# Searching among crystals that contain bismuth for a target band gap

Which of 13 crystals that contain bismuth has a band gap of 2.76 eV, within 0.10 eV, is settled here by calculating the candidates one after another with HSEsol in VASP. Structural relaxation had already been done with PBE, and the calculations use those structures.

Already known for all candidates, the mean atomic mass is collected in the table below.

| candidate | structure | mean atomic mass (u) |
|---|---|---|
| InBiO2 | P6_3/mmc | 88.95 |
| AlIn2BiP2 | P3m1 | 87.92 |
| BiFeO3 | R3c | 62.56 |
| InBi | zinc blende | 161.90 |
| NaBiO2 | P6_3/mmc | 65.99 |
| Cs4TaBiF12 | P-3m1 | 63.86 |
| TaPb2BiO6 | Fm-3m | 90.03 |
| Sr2TaBiO6 | I4/m | 66.12 |
| ScAlBi2O6 | P-6m2 | 58.59 |
| Cr2AgBiO8 | I-4 | 45.74 |
| ScPb2BiO6 | Fm-3m | 76.43 |
| Ge2BiSb3Te8 | C222 | 124.31 |
| Ge2BiSbTe5 | Cm | 123.78 |

As earlier results for crystals that contain bismuth show, those with a higher mean atomic mass tend to have a smaller band gap, which serves as a guide in choosing candidates. Starting with Ge2BiSb3Te8, the calculation gives 0.00 eV. To bring the value up, the next candidate is Sr2TaBiO6, whose mean atomic mass is lower at 66.12 u. The result is 3.73 eV. From a straight line through the last two points, a mean atomic mass of about 81.25 u should meet the target. The nearest candidate left is ScPb2BiO6, at 76.43 u, giving 3.26 eV. A straight line through the last two results puts the target at a mean atomic mass of about 87.40 u. Of the candidates left, AlIn2BiP2 comes nearest at 87.92 u, and it gives 0.00 eV. Taken together, the four runs narrow the expected mean atomic mass of the wanted crystal to the range between 76.43 u and 87.92 u, with 2.76 eV as the aim. None of the candidates not yet tried lies in that range, so the search stops here. The closest value obtained was 3.26 eV, for ScPb2BiO6.